Question: what thickness of a film with (100) faces gives NaZnSb (P4/nmm) a mean nearest-neighbour distance of 2.802 Å, within 0.002 Å? The runs below use PBEsol as implemented in Quantum ESPRESSO. I can run calculations only at the following settings: 4.4, 6.6, 8.8 and 11 Å.

Starting at 11 Å, I get 2.820 Å.

My first run used the setting at one end of the range, and its result came out too high. That leaves only settings on one side, so I ran 8.8 Å next, which gives 2.807 Å.

Since the last step helped but did not suffice, I go further, to 6.6 Å, and obtain 2.803 Å.

It matches the target of 2.802 Å within the tolerance. Search complete.